# Screening crystals of space group P2_1/c for a target band gap on the k-point mesh

We have 14 crystals of space group P2_1/c. We want one with a band gap on the k-point mesh of 1.1 eV, give or take 0.1 eV. Each candidate is calculated in turn, using PBE+U in VASP 6.6.1. A gap below 0.1 eV counts as zero.

We already know the mean atomic mass for every candidate. Here it is:

\begin{tabular}{lr}
\hline
candidate & mean atomic mass (u) \\
\hline
Na3LuV2O8 & 33.8 \\
La2MnPtO6 & 62.4 \\
MnCd2FeF10 & 37.5 \\
NaMnF4 & 25.7 \\
Rb2MnFeF8 & 36.1 \\
Fe2Co2Bi2O9 & 52.8 \\
CoAuAsO4 & 56.4 \\
Cr2Fe2Sb2O9 & 40.2 \\
Y2MgCrO6 & 35.0 \\
MnNiBi2O6 & 62.8 \\
Co3Sn2O8 & 41.7 \\
Li3CrAl2O6 & 18.6 \\
K2CoO2 & 33.8 \\
Mn2FeP2O8 & 27.4 \\
\hline
\end{tabular}

We can use a trend seen in crystals of space group P2_1/c. Those with a higher mean atomic mass mostly have a smaller band gap on the k-point mesh.

The first candidate is Mn2FeP2O8. Its band gap on the k-point mesh comes out at 3.6 eV. Above the target, so the next candidate should have a higher mean atomic mass. MnNiBi2O6, at 62.8 u, gives 0.6 eV. Draw a straight line through the last two results. It puts the target at a mean atomic mass of about 56.9 u. Of the candidates left, CoAuAsO4 comes nearest, at 56.4 u. It gives 1.2 eV. We have found the crystal we were looking for. The search is over.